**Screening crystals of space group P-3m1 that contain tin for Young's modulus**

Among 11 crystals of space group P-3m1 that contain tin, the one sought has a Young's modulus of 56.02 GPa, allowing 2.00 GPa. Its Young's modulus is obtained candidate by candidate with r2SCAN in the unnamed code. Earlier calculations give the formation energy of each candidate, as listed below.

| candidate | formation energy (eV/atom) |
|---|---|
| Ba3ZrSn2O9 | −2.86 |
| PdPtSn2 | −0.56 |
| Sn3SeS2 | −0.41 |
| ZnNiSn2 | −0.11 |
| NiAgSn2 | −0.06 |
| NiPdSn2 | −0.35 |
| AgPdSn2 | −0.21 |
| CuAgSn2 | 0.05 |
| AgAuSn2 | −0.05 |
| CuAuSn2 | −0.08 |
| CuPdSn2 | −0.25 |

Earlier results for crystals of space group P-3m1 that contain tin show that those with a higher formation energy mostly have a lower Young's modulus. This guides the choice among the candidates.

The first candidate is Sn3SeS2, with a Young's modulus of 80.81 GPa. Too high a value calls for a higher formation energy. The candidate AgAuSn2, with −0.05 eV/atom, is calculated next and gives 56.99 GPa. With this result, the crystal sought has been found, and the search stops after two runs.